We search 12 crystals of the Cu3Au type that contain platinum for a mean nearest-neighbour distance of 2.896 Å, within 0.010 Å, calculating one candidate after another with SevenNet-l3i5 as implemented in SevenNet.

We already know the mean atomic mass of each candidate, collected in the table below.

| candidate | mean atomic mass (u) |
|---|---|
| CdPt3 | 174 |
| Pt3Pb | 198 |
| PdPt3 | 173 |
| CuPt3 | 162 |
| PtW3 | 187 |
| Ni3Pt | 93 |
| Ag3Pt | 130 |
| VPt3 | 159 |
| AlPt3 | 153 |
| Au3Pt | 196 |
| Fe3Pt | 91 |
| Cu3Pt | 96 |

Earlier results for crystals of the Cu3Au type that contain platinum show that those with a higher mean atomic mass mostly have a larger mean nearest-neighbour distance, which helps guide the choice here. First up is Fe3Pt, which gives 2.644 Å. The value falls short, so we move to CdPt3, with a higher mean atomic mass of 174 u, and obtain 2.862 Å. From a linear estimate based on the last two results, the target lies at a mean atomic mass of about 187 u. Among those left, PtW3 is nearest (187 u) and gives 2.827 Å. Here the trend fails: PtW3 lands further from the target, so factors other than the mean atomic mass must play a part. The search goes on. With the result below the target, we try Pt3Pb, whose mean atomic mass of 198 u is higher. Its result is 2.924 Å. A linear estimate through the two most recent results gives a mean atomic mass of about 195 u. Of the candidates still available, Au3Pt lies nearest at 196 u, and its result is 2.905 Å. That settles it: this is the crystal the search set out to find.